Tuning the mean nearest-neighbour distance of Al8Cu3Ru (C222) by biaxial strain in the (010) plane

For Al8Cu3Ru (C222), the biaxial strain in the (010) plane that gives a mean nearest-neighbour distance of 2.5574 Å, within 0.0008 Å, is sought with MACE-MPA-0 calculations in MACE. Runs can be made at 0, +1.2, +2.4 and +3.6 % and at no other settings.

At 0 %, the result is 2.5469 Å.
Because stretching a crystal usually moves its atoms apart, a value that is too low points to +2.4 %. That setting gives 2.5614 Å.
On a straight line through the last two points, the target lies at about +1.7 %. A run at the nearest setting, +1.2 %, gives 2.5579 Å.
This is within tolerance of the target, 2.5574 Å, and the search ends after three runs.